### Search among crystals of three elements for a crystal with a prescribed minimum direct gap

The question addressed was which of 13 crystals of three elements attains a minimum direct gap of 2.13 eV, within 0.20 eV. The minimum direct gap was calculated successively for single candidates, using r2SCAN+D3(BJ) with VASP 6.6.1. The calculations were based on structures relaxed in advance with PBE.

The mean atomic mass was available for every candidate in advance and is tabulated below.

```
candidate  structure  mean atomic mass (u)
ZnCdSe2        P-4m2                 83.93
Al2AsP          P3m1                 39.96
Al2In3Sb5      I-4m2                100.72
Si2SnO6           C2                 30.10
CsSrBr3         Pnma                 92.05
ZnGeAs2        I-42d                 71.96
RbLi3O2        P-3m1                 23.05
AlBiSe3          R3c                 94.58
CuSbS2          Pnma                 62.36
AlB5N6          P3m1                 13.76
GaCuO2      P6_3/mmc                 41.32
Al3AsP2        I-4m2                 36.30
AlCuO2          R-3m                 30.63
```

Earlier results for crystals of three elements show that those with a higher mean atomic mass mostly have a smaller minimum direct gap. This is used to guide the choice of candidates. RbLi3O2 was calculated first, yielding a minimum direct gap of 2.38 eV. Since the last result was too high, a candidate with a higher mean atomic mass was taken. For Si2SnO6 (30.10 u), 4.00 eV was obtained. Against expectation, the value for Si2SnO6 lies further from the target. Evidently the mean atomic mass does not determine the outcome alone. The search was continued. Since the last result was too high, a candidate with a higher mean atomic mass was taken. For CuSbS2 (62.36 u), 1.04 eV was obtained. A linear estimate from the last two results placed the target at a mean atomic mass of about 50.48 u. The nearest candidate left was GaCuO2 (41.32 u), which gave 1.88 eV. A linear estimate from the last two results indicated a mean atomic mass of about 35.06 u. The nearest remaining candidate, Al3AsP2 (36.30 u), yielded 2.23 eV. The target of 2.13 eV is thus met within the tolerance, and the search is concluded after five runs.